The task was to find the biaxial strain in the (010) plane that brought the strain normal to the plane of AuTe2I (Pmma) to -1.6 %, within 0.2 %. Calculations were done with PBE+D3(BJ) in CP2K. The available runs covered -3, -1.5, +1.5 and +3 % and no other settings.

The search began at -1.5 %, with a result of 0.9 %.

The result so far was too high. It is known that a crystal that is stretched in a plane usually gets thinner across it, so +3 % was chosen next and gave -1.5 %. This met the target of -1.6 % within the tolerance after two runs in total.